This search asks at which pressure TiNbSiC (P4/mmm) reaches a lattice parameter c of 4.863 Å, within 0.002 Å. GPAW with PBE supplies the values. The available runs use 0, 1.5, 3 and 4.5 GPa, and nothing lies in between.

The search begins at 0 GPa, which gives 4.893 Å.
At this point the value is too high. The next run uses 3 GPa, because pressure usually shortens the lattice parameters, and it gives 4.864 Å.
The search ends here, since the result matches 4.863 Å within the tolerance.